I look among 11 crystals that contain cadmium for one with a volume per atom of 25.1 Å³ within 0.5 Å³, calculating each candidate in turn with PBE+U in VASP 6.6.1.

The mean atomic mass of each candidate is already known and is listed below.

```
candidate   structure  mean atomic mass (u)
CaV4CdO8         Pmmn                  34.6
Gd3AlCdS7        P6_3                  69.6
Sr3CrCdO6        R-3c                  47.6
Cs2CdNiF6      P4/mmm                  55.1
Li2CrCdF7        Ima2                  28.3
BaCdNi4O8        Imm2                  43.8
CdNi2S2O10       Fddd                  30.3
Na2CrCdF7        Ima2                  31.2
Gd4CdCoS8       F-43m                  75.5
Mn6CdO8         Fm-3m                  38.0
Eu3Y7Cd3Rh   P6_3/mmc                 108.5
```

In earlier results for crystals that contain cadmium, the volume per atom mostly rises with the mean atomic mass, so a higher mean atomic mass points to a larger volume per atom. I picked candidates on that basis.

Sr3CrCdO6 comes first, and its volume per atom is 14.3 Å³. Too low, so next comes Eu3Y7Cd3Rh with a higher mean atomic mass of 108.5 u, giving 30.1 Å³. The result is too high. I move to a lower mean atomic mass and try Gd4CdCoS8 (75.5 u), which gives 25.3 Å³. So this crystal is the one I was looking for, found after three runs.